For GaN (wurtzite), the minimum direct gap should reach 3.000 eV, give or take 0.010 eV. The setting varied is the biaxial strain in the (0001) plane, and each run uses HSE06@PBE in GPAW. Each crystal structure had first been relaxed with PBEsol, and these calculations build on that. Runs are available only at the following settings: -0.75, 0, +0.75 and +1.5 %.

A first run at 0 % yields 3.197 eV.

Since the result lies above the target and one run says nothing about the trend, a second run is made at -0.75 %. It yields 3.247 eV.

The result got further from the target, so the next try is at +0.75 %, on the other side, with a result of 3.120 eV.

A linear estimate based on the last two runs suggests +2.17 %. Since +1.5 % is the nearest setting available, that is where the next run goes. It gives 2.997 eV.

This result is close enough to the target of 3.000 eV, and the search stops after four runs.